### A step-by-step search among crystals that contain magnesium for a target band gap

The target is a band gap of 0.663 eV, with a tolerance of 0.100 eV. There are 12 crystals that contain magnesium to choose from. We calculate them one at a time, with LDA in GPAW 26.7.0.

The next table shows one known value per candidate. It is the formation energy, taken from earlier calculations.

\begin{tabular}{lrr}
\hline
candidate & structure & formation energy (eV/atom) \\
\hline
Mg5CdTe3S3 & P3m1 & -1.04 \\
CsKMgSe2 & P-4m2 & -0.89 \\
MgCdSn2P4 & I-4 & -0.20 \\
MgAg2 & cubic Laves & -0.11 \\
MgZnO2 & Fd-3m & -2.33 \\
Ba2Mg4Bi3As & Cm & -0.73 \\
BaMg2BiAs & C2/m & -0.80 \\
MgIn3 & Cu3Au type & -0.07 \\
MgBe3Ge4P8 & C2 & -0.26 \\
Mg2PBr & R3m & -0.85 \\
MgSc4ZnO8 & F-43m & -3.46 \\
SrMg2As2 & P-3m1 & -1.00 \\
\hline
\end{tabular}

We can use earlier results for crystals that contain magnesium. In these, a higher formation energy usually comes with a smaller band gap. So the formation energy helps us choose. We start with Ba2Mg4Bi3As. The calculation gives 0.552 eV. The value lies below the target. The next candidate should have a lower formation energy. Mg2PBr has -0.85 eV/atom, and it gives 0.237 eV. With Mg2PBr, we got further from the target. The rule of thumb did not work here. Other things besides the formation energy matter. The search goes on. Since the value is too low, I choose a crystal with a lower formation energy, namely Mg5CdTe3S3 at -1.04 eV/atom. Its result is 0.717 eV. So this crystal matches the target of 0.663 eV. We can stop the search now.